Calculations with PBEsol in VASP were used to find the share of N replaced by P giving AlN (zinc blende) a mean nearest-neighbour distance of 1.910 Å, within 0.020 Å. The set of settings was fixed in advance at 0, 25, 50, 75 and 100 %, so runs could be made at these values only.

At 75 %, the first run gave 2.121 Å. The result exceeded the target, but a single run gave no direction. A second run at 50 % gave 2.058 Å. The step had helped but fell short, and a run further on at 25 % gave 1.992 Å. This moved toward the target without reaching it, so the search went further, to 0 %, which gave 1.896 Å. This was close enough to 1.910 Å, and the search was closed after four runs. Interpolation between the runs put the exact value of 1.910 Å at about 3.6 %.